For NiAsP (Pca2_1), we search for the share of As replaced by Bi that yields a density of states near the Fermi level of 0.36 states/eV per atom, allowing a deviation of 0.01 states/eV per atom. Each trial is a calculation with r2SCAN in the unnamed plane-wave code. Before these calculations, the crystal structures had been relaxed with a different method, namely PBEsol. The settings available for the runs are limited to 0, 25, 50, 75 and 100 %.

A first calculation at 50 % returns 0.31 states/eV per atom. This is too low, and a single run does not tell us which way to move, so a second run is made at 100 %. It gives 0.41 states/eV per atom.

From the last two points, a straight line hits the target at about 75 %. Running at 75 %, as close as the settings allow, yields 0.36 states/eV per atom. With this result inside the tolerance, the search stops, having taken three runs in total.